The question is which of 12 single layers reaches an effective hole mass of 0.87 mₑ, with a tolerance of 0.07 mₑ. r2SCAN calculations in VASP 6.6.1 test one candidate at a time. Earlier calculations supply the band gap for all candidates, which are listed here.

| candidate | band gap (eV) |
|---|---|
| PbCl2 | 3.50 |
| NiH2O2 | 1.89 |
| Sn2SbPCl2 | 1.10 |
| CdSnS2 | 2.12 |
| Sn3Se5S | 1.23 |
| InI3 | 2.23 |
| SiPH6F | 5.40 |
| HfSn2Se3S3 | 0.78 |
| BaIn2Te4 | 0.93 |
| ScBiSb2Te6 | 1.05 |
| GeAs | 1.83 |
| Pb8Se5S3 | 1.81 |

For single layers, earlier results show that the effective hole mass is mostly larger when the band gap is larger, so the next candidate is chosen with that in mind.

The first calculation, for Sn2SbPCl2, gives 0.17 mₑ.

Since the value is too low, InI3 follows, with its larger band gap of 2.23 eV. The result is 0.66 mₑ.

Too low, so the search moves to a larger band gap. PbCl2, at 3.50 eV, gives 1.82 mₑ.

The results and the rule behind the search point to a band gap between 2.23 eV and 3.50 eV, and none of the untried candidates lies within that range. Of the crystals computed in three runs, InI3 came closest, at 0.66 mₑ.